ZrSnSe2S2 (Pm): which biaxial strain in the (100) plane gives a density of 4.940 g/cm³, to within 0.010 g/cm³? Calculations with PBE+D3(BJ) in VASP should answer this. Calculations are limited to the settings 0, +1.2, +2.4 and +3.6 %.

First run at 0 %: 4.967 g/cm³. The result is too high, and stretching a crystal usually lowers its density. Moved to +1.2 % accordingly, which gives 4.907 g/cm³. Between 0 % and +1.2 % there is no further setting, and the target of 4.940 g/cm³ sits between them. Neither result is within tolerance. Nearest: 0 %, giving 4.967 g/cm³. Interpolating linearly gives about +0.5 %.